The question is at which strain along [0001] under uniaxial stress the volume per atom of Al2O3 (R-3c) reaches 8.67 Å³, within 0.01 Å³. We answer it with PBE calculations in GPAW. Only the settings -3, -2, -1 and 0 % can be used here, so any value in between has to be judged from these runs.

The first run, at 0 %, gives 8.84 Å³. At this point the result is too high. It is known that stretching a crystal usually gives it more volume. Following that, the next run uses -2 %, and the value there is 8.73 Å³. From a linear estimate through the last two points, the target should be reached at roughly -3.1 %. Running at the nearest setting, -3 %, gives 8.67 Å³. This is acceptably close to the target of 8.67 Å³, so the search is complete.